Setting the density of KNaZn2F6 (Fm-3m) by pressure

For KNaZn2F6 (Fm-3m), the pressure is varied until the density equals 4.02 g/cm³ within 0.02 g/cm³. Each run is a PBE+D3(BJ) calculation in Quantum ESPRESSO. Runs are available only at the following settings: 0, 3, 6, 9 and 12 GPa.

At 0 GPa, the first result is 3.81 g/cm³. The current value is too low. Since pressure raises the density, the next run uses 3 GPa. It gives 3.95 g/cm³. The step was too small. Going further, to 6 GPa, gives 4.07 g/cm³. The results for the adjacent settings 3 GPa and 6 GPa enclose 4.02 g/cm³, yet each lies outside the tolerance. The closest result belongs to 6 GPa and amounts to 4.07 g/cm³. Joining the two results by a straight line gives an estimate of about 4.7 GPa for the target.